### Searching crystals that contain tungsten for a wanted maximum zone-centre phonon frequency without LO shift

The task: among 9 crystals that contain tungsten, find one with a maximum zone-centre phonon frequency without LO shift of 653.5 cm⁻¹, within 20.0 cm⁻¹. Each candidate takes a PET-OMat-S calculation in UPET, run one after another. Earlier calculations give the volume per atom of each candidate:

| candidate | structure | volume per atom (Å³) |
|---|---|---|
| AlW2N | P6_3/mmc | 12.92 |
| VWC | Pna2_1 | 11.81 |
| ZrWC | P3m1 | 14.46 |
| WSnS4 | Imma | 23.71 |
| Ta2W3N5 | P-6m2 | 10.62 |
| ZrVWC2 | R3m | 12.29 |
| W5Mo2N7 | P-6m2 | 10.32 |
| In2WMoAs2 | C2/m | 18.26 |
| AgW3 | Fm-3m | 16.44 |

In earlier results for crystals that contain tungsten, the maximum zone-centre phonon frequency without LO shift mostly falls as the volume per atom rises, so a larger volume per atom points to a lower maximum zone-centre phonon frequency without LO shift. This guides our choice. Starting with ZrWC, we get a maximum zone-centre phonon frequency without LO shift of 609.8 cm⁻¹. That is too low, so the next crystal should have a smaller volume per atom: AlW2N, with 12.92 Å³. It gives 577.4 cm⁻¹. Against the rule of thumb, AlW2N took us away from the target. The volume per atom alone does not decide the result, so the search goes on. Since the value is too low, the next candidate has a smaller volume per atom: VWC with 11.81 Å³, giving 762.6 cm⁻¹. The last two results give a linear estimate of about 12.46 Å³ for the volume per atom. Of the remaining crystals, ZrVWC2, at 12.29 Å³, is nearest, and it gives 643.5 cm⁻¹. That matches 653.5 cm⁻¹ closely enough, and we have found our crystal.